At what thickness of a film with (001) faces does HfPdSi (Pnma) reach a surface energy of 2.631 J/m², within 0.002 J/m²? Calculations with PBEsol in GPAW can answer that, as follows. Runs can be set up at 3.8, 7.5, 11.3 and 15 Å, but not at any setting other than these.

The first run, at 7.5 Å, gives 2.599 J/m². Too low so far. To see which way the value moves, a second run at 15 Å is needed, and it gives 2.636 J/m². The target lies between the results at 7.5 Å and 15 Å, so the next run is at 11.3 Å, between the two. It gives 2.630 J/m². That is within tolerance of the target, so the search stops here.

Here are all the runs described above, in the order they were made:

| thickness (Å) | surface energy (J/m²) |
|---|---|
| 7.5 | 2.599 |
| 15 | 2.636 |
| 11.3 | 2.630 |